Task: among 10 crystals that contain hafnium, find one with an effective electron mass of 0.945 mₑ, within 0.030 mₑ. Method: SCAN. Program: VASP. One candidate per run. These calculations start from structures relaxed with another method, r2SCAN.

Table: minimum direct gap for each candidate, from earlier calculations.

| candidate | minimum direct gap (eV) |
|---|---|
| Mg2ZrHfO6 (Fm-3m) | 1.37 |
| Hf2SiGeO8 (I-4) | 5.27 |
| HfGeO4 (P2_1/c) | 3.18 |
| Ba3HfTi2O9 (Amm2) | 3.32 |
| CaHf2PbO6 (I-42m) | 3.76 |
| Sr3Hf2TiO9 (P4/mmm) | 2.61 |
| HfSiGeO6 (P2) | 5.08 |
| HfSn3O8 (Cmmm) | 1.60 |
| ZrHf2TiO8 (P2) | 3.39 |
| Zr2HfTiO8 (Cm) | 3.51 |

Earlier results for crystals that contain hafnium show a trend. Those with a larger minimum direct gap mostly have a larger effective electron mass. This guides the choice of candidates.

1. Hf2SiGeO8 is calculated first. The effective electron mass is 1.393 mₑ.
2. Too high. So the next candidate has a smaller minimum direct gap. This is Zr2HfTiO8, at 3.51 eV. Result: 1.046 mₑ.
3. A linear estimate places the target near a minimum direct gap of 3.00 eV. The next candidate is HfGeO4 (3.18 eV), the closest of those remaining, with a result of 0.436 mₑ.
4. A straight line through the last two results puts the target at a minimum direct gap of about 3.46 eV. Of the candidates left, ZrHf2TiO8 comes nearest with 3.39 eV, and it gives 0.982 mₑ.
5. The last result is too high, so the search moves to a smaller minimum direct gap. Ba3HfTi2O9 (3.32 eV) gives 0.938 mₑ.

This is the crystal we were looking for. No further candidate is needed.